A search among crystals that contain fluorine for a prescribed minimum direct gap

Which of 10 crystals that contain fluorine has a minimum direct gap of 8.033 eV (tolerance 0.200 eV)? Candidates are evaluated sequentially with r2SCAN in Quantum ESPRESSO. All structures had been relaxed with PBEsol prior to these calculations.

For guidance, the already known mean atomic mass of the candidates is tabulated below.

<table>
<tr><th>candidate</th><th>mean atomic mass (u)</th></tr>
<tr><td>Cs2HgF4 (I4/mmm)</td><td>77</td></tr>
<tr><td>SrCaF4 (P4/mmm)</td><td>34</td></tr>
<tr><td>NiF2 (rutile)</td><td>32</td></tr>
<tr><td>KF (rock salt)</td><td>29</td></tr>
<tr><td>LaOF (P4/nmm)</td><td>58</td></tr>
<tr><td>SrCa2F6 (I4/mmm)</td><td>31</td></tr>
<tr><td>CsHgF3 (cubic perovskite)</td><td>78</td></tr>
<tr><td>BaBrF (P4/nmm)</td><td>79</td></tr>
<tr><td>NaMgF3 (Pnma)</td><td>21</td></tr>
<tr><td>LiF (wurtzite)</td><td>13</td></tr>
</table>

Earlier results for crystals that contain fluorine show that a higher mean atomic mass mostly accompanies a smaller minimum direct gap. This trend guides the choice of candidates.

The first calculation, for LaOF, yields 5.429 eV. The value falls short of the target. KF, whose mean atomic mass is lower at 29 u, is calculated next. It gives 6.912 eV. The last value lies below the target. Moving to a lower mean atomic mass, LiF (13 u) is calculated, and 8.534 eV is obtained. From a linear fit to the last two results, the target corresponds to a mean atomic mass near 18 u. NaMgF3, at 21 u, is calculated next: 7.974 eV. This crystal meets the criterion. The search ends after four runs.